# Locating a specified Debye temperature among crystals of space group Imm2 that contain germanium

One candidate at a time, SevenNet-l3i5 calculations in SevenNet give the Debye temperature of 11 crystals of space group Imm2 that contain germanium, until one reaches 435 K within 10 K.

The table below collects the volume per atom of all candidates, as obtained in earlier calculations.

```
candidate,volume per atom (Å³)
Si3Ge7,22.6
TiSiGeSnO8,10.2
SiGeSnPbO8,11.1
SiGe,22.0
Si2Ge2PbC,20.5
Zr3Mn3Ir3Si2Ge,14.7
SiGe9,23.4
HfSiGeSnO8,10.7
ZrSi2Ge2C,18.8
Ta2W2Si7Ge,14.4
Ta4Si7Ge,14.7
```

In crystals of space group Imm2 that contain germanium, the Debye temperature is mostly lower when the volume per atom is larger, as earlier results show. The search uses this trend to pick candidates. The first run, for Zr3Mn3Ir3Si2Ge, yields a Debye temperature of 245 K. Since the value is below the target, a crystal with a smaller volume per atom is chosen next. This is TiSiGeSnO8, at 10.2 Å³, and it gives 708 K. The linear estimate from the last two results is a volume per atom of about 12.9 Å³. The closest remaining candidate is Ta2W2Si7Ge, with 14.4 Å³. It gives 424 K. Too low. The next candidate, SiGeSnPbO8, has a smaller volume per atom of 11.1 Å³ and gives 533 K. The search ends without a match. Based on the results so far and the rule that guided the search, the wanted crystal should have a volume per atom between 11.1 Å³ and 14.4 Å³, but none of the untried candidates falls in this range. The closest result came from Ta2W2Si7Ge, with 424 K.